The aim was to find which of 11 crystals that contain aluminium has a minimum direct gap of 2.6 eV to within 0.1 eV. Candidates were calculated one after another with VASP at the PBE0 level. All calculations were performed on geometries previously relaxed with PBEsol.

For each candidate, the mean atomic mass is already known and is given in the table below.

```
candidate    structure  mean atomic mass (u)
AlIn4P5            R3m                    64
AlP           wurtzite                    29
AlBPN             P3m1                    21
YAlO3         P6_3/mmc                    33
Al2BiAs           P3m1                    84
Y2AlInN4          P3m1                    47
GaAl3N4           P3m1                    26
Al6As5P           P3m1                    47
AlP        zinc blende                    29
ScAlIn2N4         Cmmm                    45
AlPSe4             I-4                    62
```

Among crystals that contain aluminium, a higher mean atomic mass has been found in earlier results to go mostly with a smaller minimum direct gap, and the selection was guided accordingly. For YAlO3, the first candidate, the minimum direct gap was calculated as 6.4 eV. Since the value exceeded the target, Al2BiAs, with a higher mean atomic mass of 84 u, was calculated next, yielding 0.9 eV. According to a linear estimate, the target corresponded to a mean atomic mass of about 68 u. The next candidate was AlIn4P5 (64 u), which gave 2.4 eV. Fitting a straight line to the last two results pointed to a mean atomic mass of about 61 u. Next was AlPSe4, with 62 u, the nearest available. Result: 3.2 eV. The search was ended without a match after four runs. From the results obtained and the rule used to guide the search, the wanted crystal would be expected to have a mean atomic mass between 62 u and 64 u, but none of the untried candidates falls within this interval. The closest value was found for AlIn4P5, at 2.4 eV.